The aim was to find, among 8 crystals that contain indium, a crystal whose Young's modulus equals 107 GPa to within 5 GPa. Each candidate was calculated in turn using PBE in VASP 6.6.1.

The table below gives the mean nearest-neighbour distance of every candidate as known from previous calculations.

```
candidate           structure  mean nearest-neighbour distance (Å)
In4SbP3                 P-43m                                2.636
InBPN                     R3m                                1.823
AlGaInSb3                P3m1                                2.722
YAl2InN4                 P3m1                                1.981
Al2GaInAsP3              Pmm2                                2.416
ScInAg2               Heusler                                2.946
AlInO3       cubic perovskite                                2.012
AlInB2N4                   Pm                                1.623
```

For crystals that contain indium, previous calculations indicate that those with a larger mean nearest-neighbour distance mostly have a lower Young's modulus, and the next candidate was chosen on this basis. We began with AlInB2N4, for which the Young's modulus was calculated to be 192 GPa. Since the value was too high, Al2GaInAsP3 was calculated next, its mean nearest-neighbour distance of 2.416 Å being larger. The result was 104 GPa. This crystal thus satisfies the target of 107 GPa and concludes the search.